Finding a crystal with a set minimum direct gap among crystals of space group C2

The search covers 10 crystals of space group C2. Target: a minimum direct gap of 5.9 eV, within 0.2 eV. Each candidate is calculated in turn, with B3LYP in VASP. These calculations start from structures relaxed with PBEsol.

For every candidate, the mean atomic mass is already known:

```
candidate    mean atomic mass (u)
ScGaSi2O7                    25.7
LuScSi2O7                    35.3
Zr2HfO6                      50.8
BiSbTe2Se                   133.0
In2Ag2Te3Se                 113.4
LiV2BiO7                     39.1
Ti4GeSnO12                   31.9
Si3GeO8                      23.7
HfTiO4                       48.4
HfSi2O6                      36.7
```

For crystals of space group C2, mean atomic mass and minimum direct gap tend to move in opposite directions. Earlier results show a higher mean atomic mass mostly paired with a smaller minimum direct gap. This steers the choice. LiV2BiO7 is calculated first. It gives 4.0 eV. The result falls short of the target. So the search moves to a lower mean atomic mass, picking Si3GeO8 (23.7 u). The result is 6.9 eV. The linear estimate calls for a mean atomic mass near 29.0 u. The closest remaining candidate is Ti4GeSnO12, with 31.9 u. The result is 5.5 eV. Fitting a straight line to the last two points gives a mean atomic mass of about 29.6 u. ScGaSi2O7, at 25.7 u, is the nearest match left. It yields 6.4 eV. The search ends without a match. Based on the results so far and the rule that guided the search, the wanted crystal should have a mean atomic mass between 25.7 u and 31.9 u. No untried candidate falls in that range. The closest result was that of Ti4GeSnO12, at 5.5 eV.